MgZnO2 (R-3m): adjusting strain along [1-100] under uniaxial stress to reach a set density

To find the strain along [1-100] under uniaxial stress at which the density of MgZnO2 (R-3m) comes to 5.460 g/cm³ within 0.004 g/cm³, we ran rigid-ion Morse calculations in LAMMPS 22 Jul 2025. The possible settings were -1.6, -0.8, 0, +0.8 and +1.6 %, and runs were restricted to these.

At -1.6 %, the first calculation gave 5.483 g/cm³. Because stretching a crystal usually lowers its density and the last result was too high, the next setting followed directly: -0.8 %. Its run gave 5.462 g/cm³. The value was within the tolerance, so we stopped after two runs.